## Picking a crystal by its density of states near the Fermi level from crystals of space group Amm2

Our task is to find, among 11 crystals of space group Amm2, a crystal whose density of states near the Fermi level is 0.28 states/eV per atom, within 0.02 states/eV per atom. We use LDA in the unnamed code and calculate one candidate after another.

Before we start, it helps to look at the volume per atom of each candidate. These values come from earlier calculations:

```
candidate    volume per atom (Å³)
Ti6BC3                       10.3
Ta3W2N5                      10.2
TiAl4Mo                      14.8
CaMg5GeSnO2                  15.9
V2InCoH6                      7.3
TiNbAl4                      15.3
V6BC3                         8.9
CaGeSnPb5O2                  23.1
AlAgTe2                      25.6
BaTaNb2O6                    12.6
Hf2Ta3N5                     10.8
```

Earlier results for crystals of space group Amm2 show that those with a larger volume per atom mostly have a lower density of states near the Fermi level. We use this to guide our choice.

The first candidate is TiAl4Mo, which gives 0.62 states/eV per atom. That is too high, so next we try a crystal with a larger volume per atom: CaGeSnPb5O2, whose volume per atom is 23.1 Å³. It gives 0.29 states/eV per atom. We have found our crystal, so the search is finished.